The target is a minimum direct gap of 3.720 eV for ZrHf4O10 (C2/m), within 0.010 eV, and the setting to be found is the pressure. All runs use PBEsol in VASP 6.6.1. Runs are possible at 0, 2.5, 5 and 10 GPa and at no other setting.

Starting at 0 GPa, the calculation gives 3.639 eV.
The starting setting sat at the edge of what is available, and the value it produced is too low. That leaves only settings on one side. Running 2.5 GPa next gives 3.666 eV.
The direction was right, but the step was not large enough. A run further on, at 10 GPa, gives 3.743 eV.
Because the target lies between the values found at 2.5 GPa and 10 GPa, the setting 5 GPa in between is tried. It gives 3.693 eV.
Since 5 GPa and 10 GPa are adjacent settings and their results enclose 3.720 eV without meeting the tolerance, no setting satisfies the search. The nearest result, 3.743 eV, belongs to 10 GPa. Linear interpolation between the two results suggests about 7.7 GPa for 3.720 eV.